At which strain along [001] under uniaxial stress does the minimum direct gap of Ba2TiSnO6 (P4/mmm) come to 1.883 eV, give or take 0.010 eV? We answer this with PBE runs in GPAW. The available settings are limited to -1.2, 0, +1.2 and +2.4 %, and the answer must be sought among these.

We started at 0 % and got 2.061 eV. Too high so far. To see which direction helps, a second run at +1.2 %: 1.968 eV.

Going by a linear estimate, about +2.3 %. The nearest setting is +2.4 %, giving 1.877 eV. That is within the tolerance, so the search stops here after three runs.